Search over biaxial strain in the (001) plane for a target mean nearest-neighbour distance of Ti4MoN5 (C2/m)

For Ti4MoN5 (C2/m), the biaxial strain in the (001) plane is sought at which the mean nearest-neighbour distance equals 2.066 Å to within 0.002 Å. The runs were made in UPET with PET-OMAD-S. The runs are limited to -3, -2, -1 and 0 %, and no other settings can be calculated.

A first run was made at 0 %, giving 2.076 Å. With the value so far being too high, the search is moved towards −1 %, because stretching a crystal usually moves its atoms apart. This run gives 2.073 Å. A straight line through the last two runs reaches the target at about −3.3 %. The nearest available setting, −3 %, was run next and gave 2.062 Å. According to a straight line through the last two points, the target lies at about −2.3 %. A run at the nearest setting, −2 %, yielded 2.071 Å. No available setting meets the tolerance. The results for the neighbouring settings −3 % and −2 % enclose the target of 2.066 Å, and the closer of the two is obtained with −3 %, at 2.062 Å. Linear interpolation between them places the target at about −2.6 %.